## Matching the density of Pd (fcc) to a target by changing the pressure

Calculations with PBE in CP2K 2026.2 are used to find at which pressure the density of Pd (fcc) comes to 11.519 g/cm³, within 0.020 g/cm³. Runs are possible only at 0, 1.5, 3, 4.5 and 6 GPa.

The search begins at 6 GPa, which gives 11.808 g/cm³. The value so far is too high. Since pressure raises the density, the next setting is 3 GPa. It gives 11.626 g/cm³. Drawing a straight line through the last two results gives about 1.2 GPa. At 1.5 GPa, the nearest setting, the result is 11.530 g/cm³. This value is within the tolerance of the target. The search took three runs in total.